Tuning the ionisation energy of Sr2H3I (P-3m1) by thickness of a film with (11-20) faces

Goal: an ionisation energy of 4.102 eV for Sr2H3I (P-3m1), within 0.020 eV, by choice of thickness of a film with (11-20) faces. The runs are done with r2SCAN in VASP 6.6.1. All structures had been relaxed beforehand with PBE. Only the settings 4.2, 6.4, 8.5 and 10.6 Å are available for runs.

At 10.6 Å, the first calculation yields 3.794 eV. The first result, taken at an end of the range, was too low. This leaves only one direction open. Running with 6.4 Å gives 4.095 eV. This falls within the tolerance. The search is complete after two runs.